Target: a density of 7.322 g/cm³, within 0.300 g/cm³, among 10 crystals of three elements. Each candidate is calculated in turn with PBEsol in the unnamed plane-wave code.

The mean atomic mass of every candidate is already known and is listed below.

| candidate | mean atomic mass (u) |
|---|---|
| MgTi2O5 (Cmcm) | 25.0 |
| SrGaGe (P-6m2) | 76.7 |
| AuSn2Sb2 (C222) | 135.6 |
| ZrNi4Sn (F-43m) | 74.1 |
| Sr2Mg5Pt5 (Amm2) | 106.0 |
| NiMoSi (half-Heusler) | 60.9 |
| V6SiSn (Pm-3) | 56.6 |
| Ta2WMo (Heusler) | 160.4 |
| Ni2BC (C2/m) | 35.1 |
| Ta6As5P (P-62m) | 124.3 |

Within crystals of three elements, the mean atomic mass and the density have tended to rise together: those with a higher mean atomic mass mostly have a higher density. This informs the choice.

1. Run 1: AuSn2Sb2, with 8.857 g/cm³.
2. Too high. Moving to a lower mean atomic mass, the next candidate is Ta6As5P (124.3 u), which gives 12.319 g/cm³.
3. The result for Ta6As5P moved away from the target, against the rule of thumb, so mean atomic mass is not all that counts. The search continues. Next, NiMoSi, picked for its lower mean atomic mass of 60.9 u because the last value was too high. It returns 7.138 g/cm³.

Since this crystal fits, the search stops after three runs.